Our task is to locate the strain along [010] under uniaxial stress that brings the volume per atom of Si3GeO8 (C2) to 14.52 Å³, within 0.01 Å³, by means of PBEsol calculations in Quantum ESPRESSO. Only the settings -1.5, -1, -0.5 and 0 % may be used for runs. Intermediate values are not accessible.

A first calculation at 0 % gives a value of 14.59 Å³. Because stretching a crystal usually gives it more volume, a result that is too high tells us on which side of the current setting to look. The next run uses -1 % and yields 14.45 Å³. From a linear estimate based on the last two runs, the target should be reached at about -0.50 %. The run at -0.5 %, the nearest possible setting, gives 14.52 Å³. The result is within the tolerance, so the target of 14.52 Å³ is met and no further runs are needed.